### Which of the films that contain sulfur has the ionisation energy we want

Here we have 10 films that contain sulfur, and we want the one whose ionisation energy is 4.963 eV, within 0.050 eV. We'll compute ionisation energy candidate by candidate with PBEsol in GPAW 26.7.0. The table below collects the mean nearest-neighbour distance of the candidates, as found in earlier calculations.

```
candidate	crystal structure	film	mean nearest-neighbour distance (Å)
HfTiS4(010)	Cmmm	16.8 Å	2.3714
ZnCd2SeS2(010)	Imm2	12.1 Å	2.3917
GeSnTeS(11-20)	R3m	6.2 Å	2.5650
SnS(110)	rock salt	8.1 Å	2.6330
TaCuS3(001)	Pnma	17.5 Å	2.2666
GeSnSeS(110)	Pmc2_1	8.8 Å	2.4857
Pb2TeS(11-20)	P3m1	6.5 Å	2.7655
ZnSiCS(11-20)	R3m	9.9 Å	1.9762
CuAsS(010)	Pnma	5.6 Å	2.1979
MgS2(11-20)	R-3m	3.9 Å	2.2070
```

So to pick the next candidate, we lean on what earlier results show for films that contain sulfur: those with a larger mean nearest-neighbour distance mostly have a lower ionisation energy. Our first calculation is for MgS2(11-20), and it gives 5.629 eV. Since the result is above the target, we pick GeSnSeS(110) with its larger mean nearest-neighbour distance of 2.4857 Å. That gives 4.937 eV. That matches the target of 4.963 eV within the tolerance, so this crystal is the one we wanted.